Using PBEsol in VASP, runs at several settings of the pressure are made until the change in volume per atom of Hf4WSi5 (R-3m) lies within 0.30 % of -6.98 %. Calculations are available only at 3, 6, 9 and 12 GPa.

The first run, at 3 GPa, gives -2.04 %. With the extreme setting already giving too high a value, only settings in one direction are left to test. Next is 9 GPa, with a result of -5.58 %.

The last two runs, joined by a straight line, point to about 11.4 GPa. At 12 GPa, the nearest available setting, the result is -7.15 %. At 12 GPa, with -7.15 %, the result lies within the tolerance, and the search ends after three runs.